The question was which of 14 crystals of three elements has a band gap of 1.400 eV, within 0.100 eV. The band gap had to be calculated with r2SCAN in VASP for one candidate at a time. Before these calculations, the structures were relaxed with PBE. The known values of mean atomic mass for the candidates are these:

```
candidate	mean atomic mass (u)
CaMgF4 (Pmmn)	23.4
SiGe5N8 (R-3m)	35.9
Si4SnC5 (I-4m2)	29.1
LaTiO3 (P3m1)	47.0
Cs2SnI6 (Fm-3m)	127.3
Pd6Si2Ge (P-6)	85.3
Ga3Sb2As (P3m1)	87.9
Y5InN6 (C2/m)	53.6
Al2AsP (R-3m)	40.0
TaRuN (P4/nmm)	98.7
TiIn6W (C2/m)	115.1
Zn4CdS5 (R3m)	53.4
Mg4ZnO5 (I4/mmm)	24.3
TiSiO4 (P2_1/c)	23.3
```

Earlier results for crystals of three elements show that those with a higher mean atomic mass mostly have a smaller band gap. I used this to guide the choice of candidates.

For TiIn6W, the first candidate, the result was 0.000 eV. To bring the value up, the next crystal needed a lower mean atomic mass. I took Ga3Sb2As, with 87.9 u, and the result was 0.000 eV. This value is too low. A lower mean atomic mass was called for, so I chose Y5InN6, at 53.6 u, which gave 1.148 eV. The last two results, taken on a straight line, point to a mean atomic mass of about 46.1 u. With 47.0 u, LaTiO3 comes nearest of the remaining candidates, and its result was 0.000 eV. This went against the rule of thumb: with LaTiO3, the value moved further from the target. Evidently the mean atomic mass is not the only factor, and I continued. To bring the value up, the next crystal needed a lower mean atomic mass. I took TiSiO4, with 23.3 u, and the result was 1.869 eV. A linear estimate from the last two results gives a mean atomic mass of about 29.2 u. The closest remaining candidate is Si4SnC5, with 29.1 u, which gave 1.449 eV. This is the crystal sought. The search took six runs in total.